## Which of the crystals of space group C2 that contain chlorine has the wanted formation energy

This exercise looks for a formation energy of −0.6770 eV/atom, within 0.0300 eV/atom, among 11 crystals of space group C2 that contain chlorine. Candidates are run one after the other with PBE+D3(BJ) in GPAW. The mean atomic mass of every candidate is already known and is listed below.

```
candidate	mean atomic mass (u)
AlGaCl6	38.7
NiRhCl6	46.8
Ti3Br5ClF6	46.2
TiCdCl6	46.6
SiSnPb2Cl12	61.7
NiOsCl6	57.7
NiRuCl6	46.6
Zn2GeP2Cl2	48.0
NiIrCl6	58.0
TaNbCl8	55.7
Nb2BiSbCl16	54.2
```

Within crystals of space group C2 that contain chlorine, earlier results show that the formation energy is mostly higher when the mean atomic mass is higher. Candidates are chosen with this in mind.

The first candidate is AlGaCl6. Its formation energy comes out as −1.4425 eV/atom.

The result falls short of the target. We pick a crystal with a higher mean atomic mass, Zn2GeP2Cl2 at 48.0 u, and obtain −0.3058 eV/atom.

Drawing a straight line through the last two results gives a mean atomic mass of about 45.0 u for the target. Next, then, is Ti3Br5ClF6 (46.2 u), with −2.3394 eV/atom.

The last two results, joined by a straight line, point to a mean atomic mass near 47.7 u. Running NiRhCl6, whose mean atomic mass of 46.8 u is the nearest among those left, gives −0.6773 eV/atom.

This is the crystal the search was looking for.